For InAgS2 (Pna2_1), the thickness of a film with (010) faces is sought at which the band gap comes to 0.85 eV, with a tolerance of 0.06 eV. The runs are WC calculations performed in PySCF. Prior to these calculations, all structures were relaxed with r2SCAN. Within the present scheme, calculations are possible exclusively at 4.1, 8.2, 12.3 and 16.3 Å.

A first calculation at 12.3 Å gives 1.01 eV. As the result is too high and its dependence on the setting is not yet known, a second run follows at 4.1 Å, which yields 1.98 eV.

The value moved away from the target. Reversing direction, the run at 16.3 Å gives 0.86 eV. With this result inside the tolerance, the search ends.